Goal: a volume per atom of 12.138 Å³ for Sc3InO6 (R3), within 0.010 Å³, by choice of strain along [0001] under uniaxial stress. The runs are done with PBE in VASP. Only the settings -3.6, -2.4, -1.2 and 0 % are available for runs.

A first run at 0 % returns 12.293 Å³.

It is known that stretching a crystal usually gives it more volume. The value so far is too high, so the next run uses −2.4 %, with a result of 12.143 Å³. The deviation from the target of 12.138 Å³ is within the tolerance, so no further runs are needed.